Exercise: which of 14 crystals that contain potassium has a band gap of 1.7 eV, within 0.1 eV? The band gap is calculated one candidate at a time with PBE in Quantum ESPRESSO.

Values of formation energy for the candidates, known from earlier calculations, are given in the table.

```
candidate,formation energy (eV/atom)
KLaBr2Cl2 (R3m),-2.15
K5NaTe3 (P-62m),-0.86
K4Ag2AsP (Amm2),-0.39
RbK3Te4Se (Ima2),-0.60
KScZr2O6 (Pmm2),-3.04
K2SnTe3 (Cmce),-0.69
K5AuCO (R3m),0.06
KCuHgI4 (P222),-0.68
KLiZrN2 (P-4m2),-0.88
KAgN2O4 (Cm),-0.55
K4NaAgCl6 (Cmmm),-1.68
KMnI3 (P6_3/mmc),-0.96
KC8 (Fddd),-0.15
K2Zn3P2I2 (Ima2),-0.65
```

Among crystals that contain potassium, a higher formation energy mostly goes with a smaller band gap, according to earlier results. The search uses this rule. The first candidate is K5NaTe3. Its band gap comes out as 1.1 eV. The result is below target, so a lower formation energy is called for. KMnI3 has -0.96 eV/atom and comes out at 1.7 eV. The condition is satisfied, and the search is complete after two runs.